I want the pressure at which SnTe (Pnma) has a volume per atom of 28.7 Å³, to within 0.2 Å³. To find it, I run r2SCAN+rVV10 calculations in the unnamed code. I can only carry out calculations at 0, 1, 2, 3 and 4 GPa and at no other setting.

My first calculation is at 1 GPa, and the result is 31.1 Å³.
2 GPa is the next setting I try, because the value is too high and pressure lowers the volume per atom. It yields 30.1 Å³.
I draw a straight line through the last two results. It meets the target near 3.4 GPa, so I run at 3 GPa, the closest setting, and get 29.4 Å³.
The straight line through the last two runs crosses the target at about 4.0 GPa. I therefore calculate at 4 GPa, the nearest setting, which yields 28.7 Å³.
The result lies within the tolerance, and I end the search.